Finding a crystal with a given band gap among crystals that contain lead

The aim is to find, among 12 crystals that contain lead, one with a band gap of 1.038 eV, within a tolerance of 0.100 eV. The calculations use GLLB-SC in GPAW and are done one candidate at a time. The crystal structures were relaxed beforehand with a different method, r2SCAN.

The mean atomic mass of each candidate is already known and is listed below.

| candidate | mean atomic mass (u) |
|---|---|
| K2PbF6 (Fm-3m) | 44 |
| TiPbSO2 (P4/mmm) | 64 |
| PbZrO3 (P4mm) | 69 |
| CaSn2PbO6 (Pmm2) | 58 |
| HgPb3Se2S2 (Cm) | 131 |
| Cd5PbSe4S2 (Cm) | 96 |
| ZrHfTiPb3O9 (P3m1) | 72 |
| HgPbS2 (P3m1) | 118 |
| Cd2PbSe3 (P3m1) | 111 |
| PbSnS2 (Amm2) | 98 |
| PbS (rock salt) | 120 |
| MgPbTeSe (P3m1) | 110 |

In earlier results for crystals that contain lead, the band gap was mostly smaller when the mean atomic mass was higher. The next candidate is chosen with this in mind.

Starting with PbSnS2, we obtain 1.337 eV. The value is too high, which points to a higher mean atomic mass. The next choice, MgPbTeSe at 110 u, yields 1.798 eV. With MgPbTeSe the value moved the wrong way, despite its mean atomic mass. Other factors matter too, and the search goes on. Since the result exceeds the target, the next choice is PbS, whose mean atomic mass of 120 u is higher. It yields 1.153 eV. The result lies above the target, so the search moves to a higher mean atomic mass. HgPb3Se2S2, at 131 u, gives 1.030 eV. The search therefore ends with this crystal.